# Selecting from crystals of space group P6/mmm by mean nearest-neighbour distance

Using PBEsol in VASP, we calculate the mean nearest-neighbour distance of 9 crystals of space group P6/mmm one at a time until we find one that reaches 2.69 Å within 0.01 Å.

As a guide, the following table gives the known mean atomic mass of each candidate.

```
candidate   mean atomic mass (u)
Ti                         47.87
LaEuAl6Ru4                 71.42
GdPt5                     188.78
HfAl2                      77.48
NaRu3Si2                   63.73
PtPb                      201.14
BaGa5                      80.99
ZnBi2                     161.11
Li2Pt                      69.65
```

Within crystals of space group P6/mmm, earlier results show that a larger mean nearest-neighbour distance is mostly found together with a higher mean atomic mass, and we let this guide the choice.

The search opens with Ti, whose calculated mean nearest-neighbour distance is 2.67 Å.

To raise the result, a candidate with a higher mean atomic mass is selected: NaRu3Si2 (63.73 u), giving 2.54 Å.

Against the rule of thumb, the result for NaRu3Si2 moved away from the target, so the mean atomic mass alone does not settle the matter. We proceed with the next step. As the last result is too low, we pick HfAl2, whose mean atomic mass of 77.48 u is higher, and find 2.69 Å.

Since this is within the tolerance of the target, this crystal is the one we were looking for.